Which of 16 crystals that contain magnesium has a formation energy of -1.27 eV/atom, within 0.08 eV/atom? The formation energy is calculated with MACE-MPA-0 in MACE, one candidate at a time. Known values of the volume per atom, from earlier calculations:

```
candidate     structure  volume per atom (Å³)
MgScNO           P4/mmm                  10.8
MgZnO2             Ama2                  12.8
Mg2InAgSe4           Cm                  28.1
MgSnAsP             R3m                  27.0
Mg2ZnHgTe2S2       Fmm2                  28.6
Mg3SnO4              Cm                  13.9
Mg2Pb3SeS4          R3m                  24.0
Mg4ZnO5          I4/mmm                   9.8
CaMg2Sb2          P-3m1                  28.9
MgSnS2             Pmmm                  21.6
LaLuMgO4           I4mm                  12.7
Mg2SiGeN4          P2_1                  11.5
La4MgP4O          P-43m                  24.8
Mg2Zn3CdSe6        P3m1                  25.9
MgCdSn2S4          Amm2                  29.5
MgCuO2         I4_1/amd                  10.0
```

Earlier results for crystals that contain magnesium show that those with a larger volume per atom mostly have a higher formation energy. This guides the choice of candidate.

1. First: MgSnAsP. Result: -0.31 eV/atom.
2. Above the target. MgSnS2 has a smaller volume per atom, 21.6 Å³, and gives -0.85 eV/atom.
3. Too high. Next comes Mg3SnO4, with a smaller volume per atom of 13.9 Å³. Result: -2.34 eV/atom.

The search stops here. Judging by the results and the rule that guided the search, a crystal with -1.27 eV/atom should have a volume per atom from 13.9 Å³ to 21.6 Å³. No candidate still untried has a volume per atom in that window. The closest was MgSnS2, with -0.85 eV/atom.